Here we search for the pressure that gives BeSe (zinc blende) a band gap of 3.712 eV, with a tolerance of 0.020 eV, by running G0W0@PBE calculations in VASP 6.6.1. Before these calculations, the crystal structures had been relaxed with a different method, PBEsol. Runs are available at 0, 3, 6 and 12 GPa and at no other settings.

The first run, at 6 GPa, gives 3.579 eV. We are below the target, so we need a second point to see the trend. At 12 GPa we get 3.425 eV.

A linear estimate from the last two runs points to about 0.8 GPa. The nearest setting available is 0 GPa, and there the result is 3.747 eV. The runs at 0 GPa and 6 GPa fall on either side of the target. We therefore try 3 GPa, which lies between them, and get 3.661 eV. This search does not succeed. The neighbouring settings 0 GPa and 3 GPa give results on either side of the target of 3.712 eV, but both are outside the tolerance. The closer result belongs to 0 GPa, at 3.747 eV. Joining the two results with a straight line, we would expect the target at about 1.2 GPa.